### A crystal with a chosen mean nearest-neighbour distance among crystals that contain bromine

The goal here is to find, among 13 crystals that contain bromine, one with a mean nearest-neighbour distance of 2.5576 Å, within 0.0200 Å. Candidates were calculated one after another with rVV10 in the unnamed code.

The table below gives the mean atomic mass of each candidate, which is known beforehand.

| candidate | mean atomic mass (u) |
|---|---|
| RuPBr (P-6m2) | 70.6 |
| BiBr (C2/m) | 144.4 |
| Al2BrN (P-6m2) | 37.0 |
| Ga2BrN (P-6m2) | 58.3 |
| RePBr (P-6m2) | 99.0 |
| CrGaS2Br2 (Pmm2) | 57.6 |
| Mn2PBr (P3m1) | 55.2 |
| Mn2SbBr (P3m1) | 77.9 |
| HgH4C3Br2N (P-1) | 37.7 |
| In2BrN (P-6m2) | 80.9 |
| SnAsBr (P3m1) | 91.2 |
| NbBr2O (C2) | 67.2 |
| Mn2AsBr (P3m1) | 66.2 |

For crystals that contain bromine, previous calculations suggest a simple rule: where the mean atomic mass is higher, the mean nearest-neighbour distance is mostly larger. The next candidate is picked accordingly. The search begins with Mn2SbBr, which gives 2.6505 Å. The result lies above the target. We therefore moved to a lower mean atomic mass and tried RuPBr (70.6 u), which gives 2.5719 Å. This crystal meets the target of 2.5576 Å and is the one we wanted. The search took two runs.